**AlInS3 (R3c): adjusting the biaxial strain in the (0001) plane to reach a set band gap**

The task in this exercise is to find the biaxial strain in the (0001) plane that brings the band gap of AlInS3 (R3c) to 1.455 eV, to within 0.020 eV, using WC as implemented in GPAW. Calculations are available only at the following settings: -1, 0, +1 and +2 %.

At 0 %, the first result is 1.557 eV. One run cannot show whether to increase or decrease the setting, and the value is too high. At +1 % we obtain 1.455 eV. Since this result is within the tolerance of the target, no further run is needed.